The target is a transverse speed of sound of 2.154 km/s, within 0.050 km/s. There are 12 crystals that contain barium to choose from. Each is calculated in turn with MACE-MPA-0 in MACE. We start from known values of the mean nearest-neighbour distance. Earlier calculations give them for all candidates, as listed below.

```
candidate    structure  mean nearest-neighbour distance (Å)
Ba2LaVCu2O8     P4/mmm                               2.1129
BaSr5O6          P-62m                               2.5700
BaHf2PbO6       P4/mmm                               2.2595
BaSrAlGa7           Cm                               2.7830
Ba2TaGaO6        Fm-3m                               2.1957
BaSr2Nb3O9      P4/mmm                               2.2082
Ba2TiNbO6       P4/mmm                               2.2014
Ba2NbRuO6        Fm-3m                               2.2134
BaSr2O3           Cmcm                               2.5911
Ba2RuPbO6       P4/mmm                               2.2281
BaCaSn2O6        Fm-3m                               2.2351
Ba3Sn2O7        I4/mmm                               2.2650
```

Earlier results for crystals that contain barium show a trend. Those with a larger mean nearest-neighbour distance mostly have a lower transverse speed of sound. We use this to guide the choice.

The first candidate is BaHf2PbO6. Its transverse speed of sound comes out at 3.154 km/s. This is too high, so the next candidate has a larger mean nearest-neighbour distance: BaSrAlGa7, with 2.7830 Å. It gives 2.171 km/s. This crystal is the one we looked for. The search ends here.